We have 14 crystals of space group P-4m2. We want one with a mean nearest-neighbour distance of 2.40 Å, give or take 0.03 Å. Each candidate is calculated in turn, using LDA in VASP.

The mean atomic mass needs no new calculation. Here are the known values for all candidates.

| candidate | mean atomic mass (u) |
|---|---|
| SiGe2Sn | 73 |
| NiPdPt2Si2 | 102 |
| SiPbS4 | 61 |
| Zr3WO8 | 49 |
| In2SbAs | 107 |
| W7Mo | 173 |
| MnZn3Be3Co | 42 |
| Mg2Co3Ni3C2 | 43 |
| FeCoNi3Pt3 | 110 |
| FePd3Pt4 | 144 |
| B2AsN | 28 |
| RbGaCuP2 | 56 |
| ZnCuO2 | 40 |
| Zr2HfWO8 | 56 |

Among crystals of space group P-4m2, a higher mean atomic mass mostly goes with a larger mean nearest-neighbour distance. This guides our choice. First up: FePd3Pt4. We get a mean nearest-neighbour distance of 2.68 Å. Too high, so the next pick has a lower mean atomic mass. That is NiPdPt2Si2, at 102 u, and it comes out at 2.39 Å. This crystal is the one we were looking for.